Adjusting biaxial strain in the (001) plane to reach a target band gap for HfIn2GeO7 (Cm)

The aim here is to find the biaxial strain in the (001) plane for which HfIn2GeO7 (Cm) has a band gap of 2.325 eV, to within 0.020 eV. Calculations were carried out with SIESTA at the PBE level. Runs are available at -3, -1.5, 0, +1.5 and +3 % and at no other settings.

The first run, at 0 %, gives 2.179 eV. Since the first value is below the target and its dependence on the setting is not yet known, a second run at +1.5 % was made. The result is 2.078 eV.

From the last two runs, a linear estimate puts the target at approximately −2.2 %. At −1.5 %, the closest available setting, the value is 2.260 eV. A straight line through the last two runs reaches the target at about −2.6 %. The nearest available setting is −3 %, which gives 2.320 eV. This lies within the tolerance, and the search ends here.

The runs discussed in this section are tabulated below in order of execution.

| strain (%) | band gap (eV) |
|---|---|
| 0 | 2.179 |
| 1.5 | 2.078 |
| −1.5 | 2.260 |
| −3 | 2.320 |